The aim is to find, among 13 crystals of space group Pmm2, a crystal whose effective electron mass is 0.12 mₑ within 0.03 mₑ. Each candidate is calculated in turn with PBE in VASP 6.6.1. The crystal structures were relaxed beforehand with PBEsol.

Each candidate's minimum direct gap is known from earlier calculations and appears in the following table.

| candidate | minimum direct gap (eV) |
|---|---|
| Ca2In2O5 | 1.447 |
| Sr2HfTiO6 | 2.871 |
| Ca2LaTaO6 | 2.674 |
| Sr2ZrHfO6 | 3.873 |
| ZrHfPb2O6 | 2.542 |
| KLiTa2O6 | 2.332 |
| LaTaSn2O6 | 1.317 |
| HfSnPb2O6 | 2.518 |
| Zn4TeSe2S | 1.155 |
| BaHf2PbO6 | 3.732 |
| Ba2TiSnO6 | 2.634 |
| Sr2ZrPbO6 | 1.504 |
| TiSnPb2O6 | 2.199 |

For crystals of space group Pmm2, earlier results show that the effective electron mass is mostly larger when the minimum direct gap is larger, so the next candidate is chosen with that in mind.

Sr2ZrPbO6 comes first. Its effective electron mass is 0.30 mₑ. Too high, so the search moves to a smaller minimum direct gap. Zn4TeSe2S, at 1.155 eV, gives 0.11 mₑ. It is therefore the crystal that was sought, and no further candidates need checking.